We seek the biaxial strain in the (0001) plane at which ZrTi3N4 (R-3m) has a density of 6.36 g/cm³, to within 0.01 g/cm³. The answer comes from GFN1-xTB calculations run in tblite. Calculations are available only at -1.6, -0.8, 0, +0.8 and +1.6 %.

A first run at -0.8 % gives 6.45 g/cm³.

The value so far is too high. It is known that stretching a crystal usually lowers its density. The next run therefore uses 0 %, which gives 6.39 g/cm³.

The direction was correct, but the step was too short. The search continues at +1.6 %, which yields 6.26 g/cm³.

Since the target falls between the values at 0 % and +1.6 %, the next setting is +0.8 %. The result is 6.32 g/cm³.

The search ends without a setting inside the tolerance. The target of 6.36 g/cm³ falls between the results for the adjacent settings 0 % and +0.8 %. The better of these is 0 %, which gives 6.39 g/cm³. Interpolating linearly between them gives roughly +0.34 %.